PET-OMat-S calculations in UPET, one candidate at a time, are used to find which of 12 crystals of space group P422 reaches a density of 4.743 g/cm³ within 0.300 g/cm³.

The mean atomic mass, already known, is listed for each candidate:

\begin{tabular}{lr}
\hline
candidate & mean atomic mass (u) \\
\hline
Ta8Ni3Pt & 151.6 \\
In8CoCuPd2 & 104.5 \\
Nb8AlNi2Si & 76.3 \\
Ta8CoNi3 & 140.2 \\
TiWTe8 & 125.3 \\
ZrWS8 & 53.2 \\
TaWSe8 & 99.7 \\
HfWTe8 & 138.3 \\
ZrWTe8 & 129.6 \\
TaVTe8 & 125.3 \\
TaVSe8 & 86.4 \\
In8Co2AgAu & 111.8 \\
\hline
\end{tabular}

For crystals of space group P422, earlier results link a higher mean atomic mass mostly to a higher density. This guides the selection.

ZrWTe8 is tried first, with a density of 7.089 g/cm³. Too high. A lower mean atomic mass is needed, so In8Co2AgAu (mean atomic mass 111.8 u) is calculated, giving 8.909 g/cm³. The step to In8Co2AgAu went the wrong way, showing that the mean atomic mass is not all that counts. We continue. Since the value lies above the target, we turn to Nb8AlNi2Si, whose mean atomic mass is lower at 76.3 u. It gives 7.687 g/cm³. The value is too high. ZrWS8, with a lower mean atomic mass (53.2 u), gives 4.638 g/cm³. This is the crystal sought, found after four runs.